ZrNbVN3 (Imm2): setting the net spin moment per atom by biaxial strain in the (001) plane

Target: a net spin moment per atom of 0.07 μB for ZrNbVN3 (Imm2), within 0.01 μB. The setting varied is biaxial strain in the (001) plane, and each run uses PBEsol in Quantum ESPRESSO. Only the following settings can be calculated: -2.4, -1.6, -0.8 and 0 %.

The first run, at 0 %, gives 0.13 μB. An extreme setting was tried first and gave too high a value. The remaining options all lie on one side, so −0.8 % comes next: 0.07 μB. This is within the tolerance, so the search ends.